Our question: among 9 crystals that contain silicon, which one has a formation energy of -0.40 eV/atom, to within 0.02 eV/atom? Each candidate is calculated separately with RPBE in VASP.

Earlier calculations give the mean nearest-neighbour distance for every candidate, as shown in the following table.

```
candidate              mean nearest-neighbour distance (Å)
Ni4Si3Sn (R3)                                         2.39
GaAgSi (half-Heusler)                                 2.67
Si2N2O (Cmc2_1)                                       1.68
SiGeSn2 (P3m1)                                        2.68
Si3Ge3Sn2 (P3m1)                                      2.53
Ni4PtSi3 (R3)                                         2.33
SiC (R3m)                                             1.90
TiNi4Si3 (R3)                                         2.40
ZrTi2VSi4 (Pmmm)                                      2.60
```

Among crystals that contain silicon, earlier results show that the formation energy is mostly higher when the mean nearest-neighbour distance is larger. This guides our choice of candidate.

1. First up is GaAgSi, for which we obtain 0.17 eV/atom.
2. To bring the value down toward the target, we try Ni4Si3Sn, with a smaller mean nearest-neighbour distance of 2.39 Å. The result is -0.21 eV/atom.
3. A linear estimate from the last two results suggests a mean nearest-neighbour distance of about 2.25 Å. Among the crystals still left, Ni4PtSi3 is nearest, at 2.33 Å. Its result is -0.42 eV/atom.

We are now close enough to the target of -0.40 eV/atom, and this crystal is the one we wanted.